# Finding the strain along [001] under uniaxial stress that gives Fe7CoNi6 (P4/mmm) the wanted uniaxial stress

This search concerns Fe7CoNi6 (P4/mmm). We want the strain along [001] under uniaxial stress at which its uniaxial stress is 2.4 GPa, within 0.4 GPa. All runs use PBEsol in VASP 6.6.1. The available settings are -2.4, -1.2, +1.2 and +2.4 %. No other values can be used.

We start at -1.2 %. The result is -2.0 GPa. The value so far is too low. Since more stretching needs more tensile stress, we move to +2.4 %. It gives 4.5 GPa. A linear estimate from the last two runs gives about +1.2 %. The nearest setting available is +1.2 %. There we get 2.2 GPa. That meets the target of 2.4 GPa. No more runs are needed.